Calculations in VASP 6.6.1 with r2SCAN give the formation energy of one candidate at a time. The search covers 8 crystals of space group R-3m. The target is -1.14 eV/atom, within 0.07 eV/atom.

We start from earlier calculations. They give the following mean nearest-neighbour distance for the candidates.

\begin{tabular}{lr}
\hline
candidate & mean nearest-neighbour distance (Å) \\
\hline
SnP3 & 2.33 \\
TiTaSi2 & 2.55 \\
TiSiN2 & 1.98 \\
K2PbP3 & 3.08 \\
HgPb2B2O6 & 1.71 \\
Ba3Mn2O8 & 1.92 \\
NbCu & 2.74 \\
GaAlAs2 & 2.64 \\
\hline
\end{tabular}

For crystals of space group R-3m, earlier results help. When the mean nearest-neighbour distance is larger, the formation energy is mostly higher as well. The choice follows this trend.

Candidate one is SnP3. Its calculated formation energy is -0.02 eV/atom. The value is above the target. Next is HgPb2B2O6, with a smaller mean nearest-neighbour distance of 1.71 Å. It gives -1.66 eV/atom. The linear estimate is a mean nearest-neighbour distance of about 1.91 Å. Nearest among the rest is Ba3Mn2O8, with 1.92 Å. Its result is -2.59 eV/atom. The result for Ba3Mn2O8 moved away from the target. The rule of thumb failed here. Mean nearest-neighbour distance is not all that counts. The search goes on. We fell short, so the next pick has a larger mean nearest-neighbour distance. That is TiSiN2, with 1.98 Å, giving -1.11 eV/atom. It meets the tolerance. This crystal is the answer, found after four runs.